The task was to find the strain along [001] under uniaxial stress at which the volume per atom of InP (zinc blende) reached 25.64 Å³, within 0.01 Å³. This was determined with PBE+D3(BJ) calculations in VASP. Runs were restricted to 0, +0.8, +1.6 and +2.4 %.

The starting point was +2.4 %. The result was 25.76 Å³. Because stretching a crystal usually gives it more volume, and because the value so far was too high, the search continued with +1.6 %. This run gave 25.70 Å³. By linear estimate from the two latest runs, the target lay near +0.80 %. The next run used +0.8 % and gave 25.64 Å³. The tolerance was met, and the search ended here.